The aim is to identify, among 11 crystals of space group P3m1 that contain carbon, a crystal whose band gap is 0.830 eV to within 0.040 eV. Candidates are calculated one after another with LDA using SIESTA. The geometries used here were obtained from an earlier relaxation with PBE. The mean atomic mass of each candidate is already known and is listed below.

```
candidate  mean atomic mass (u)
Si7SnC8                      26
TaV2CN2                      54
TiWC                         81
Si2GeC                       35
ZrSi2C3                      31
TiSi2C3                      23
Ti2Si3C5                     24
HfSi2C3                      45
Nb3VSiC3                     49
HfTiSi2C4                    41
HfSi4C5                      35
```

Earlier results for crystals of space group P3m1 that contain carbon show that those with a higher mean atomic mass mostly have a smaller band gap. This guides the choice of the next candidate.

For ZrSi2C3, the first crystal calculated, the band gap is 0.763 eV. Too low, so the search moves to a lower mean atomic mass. Si7SnC8, with 26 u, gives 0.821 eV. This crystal is the one that was sought, and the search ends here.